Screening crystals that contain iron for a wanted value of density of states near the Fermi level

Problem: which of 13 crystals that contain iron has a density of states near the Fermi level of 0.77 states/eV per atom, within 0.02 states/eV per atom? I calculate the density of states near the Fermi level with PBEsol in SIESTA 5.4.2, one candidate at a time. I took the crystal structures from earlier relaxations with r2SCAN.

The mean atomic mass of each candidate is already known and listed below.

```
candidate	mean atomic mass (u)
BaZrFe2O6 (P4/mmm)	44
FeSn (P6/mmm)	87
Fe3Pd3Pt2 (P-4m2)	110
FeSb (P6/mmm)	89
Sr2NbFeO6 (P4/mmm)	42
CaSc2FeO6 (R-3)	28
FePdSi4 (R-3m)	46
Ba2FeMoO6 (Fm-3m)	52
Ba2Fe2Se2OF2 (I4/mmm)	66
LaFeO3 (cubic perovskite)	49
LuFe2BiO6 (P4/mmm)	59
BaHfFe2O6 (P4/mmm)	52
TiFeO3 (R-3)	30
```

In earlier results for crystals that contain iron, the density of states near the Fermi level is mostly higher when the mean atomic mass is higher. This tells me which candidate to try.

I begin with Ba2FeMoO6 and get a density of states near the Fermi level of 0.19 states/eV per atom. Since that falls short, I pick Fe3Pd3Pt2, with the higher mean atomic mass of 110 u. Its result is 0.89 states/eV per atom. To bring the value down I need a lower mean atomic mass, so I calculate FeSb (89 u) and find 0.85 states/eV per atom. Too high. I move to a lower mean atomic mass and choose FeSn (87 u), which gives 0.78 states/eV per atom. This crystal meets the requirement, and the search ends.